Finding the pressure that gives CuBiH4 (Cmmm) a chosen density

The question is which pressure gives CuBiH4 (Cmmm) a density of 7.3 g/cm³, with a tolerance of 0.1 g/cm³. Runs with rev-vdW-DF2 in Quantum ESPRESSO settle it. We can run the calculation only at 0, 2, 4 and 8 GPa.

At 0 GPa, the starting point, the calculation yields 6.8 g/cm³. So far the value is too low. Given that pressure raises the density, the search turns to 2 GPa, where the calculation yields 7.0 g/cm³. The last two runs, joined by a straight line, point to roughly 5.0 GPa. We choose 4 GPa, the nearest available setting, and find 7.3 g/cm³. Here the result reaches the target of 7.3 g/cm³ within the tolerance, and the search ends.